## Choosing among crystals that contain titanium by transverse speed of sound

Using SevenNet with SevenNet-0, we calculate the transverse speed of sound of 12 crystals that contain titanium, one at a time, looking for a value of 5.640 km/s within 0.080 km/s. From previous calculations we already know the volume per atom of each candidate. These values are collected in the following table.

| candidate | structure | volume per atom (Å³) |
|---|---|---|
| Ti4SN4O | Cm | 17.21 |
| Ti4Ga2FeCo5 | Amm2 | 12.99 |
| ZrTiW2Si4 | Pmm2 | 15.76 |
| TiVO4 | C2/c | 10.57 |
| Ti6AlSn | P-3m1 | 17.38 |
| HfTi2NbO8 | Pmmm | 11.61 |
| ScTi6Sn6 | P6/mmm | 20.89 |
| HfTiSiGeO8 | I-4m2 | 10.98 |
| Ti2AlCu | P3m1 | 15.82 |
| HfTi2NbO8 | Cmm2 | 11.64 |
| TiPtGe | half-Heusler | 17.93 |
| TiSiO4 | P-42_1m | 9.32 |

For crystals that contain titanium, previous calculations suggest that as the volume per atom rises, the transverse speed of sound tends to fall. We choose the next candidate on that basis.

The first candidate is HfTi2NbO8 (Cmm2), whose transverse speed of sound comes out at 3.696 km/s.

The result is below the target, so we move to a crystal with a smaller volume per atom. We choose TiSiO4 (9.32 Å³), which gives 5.657 km/s.

This is the crystal we were looking for, so the search stops here.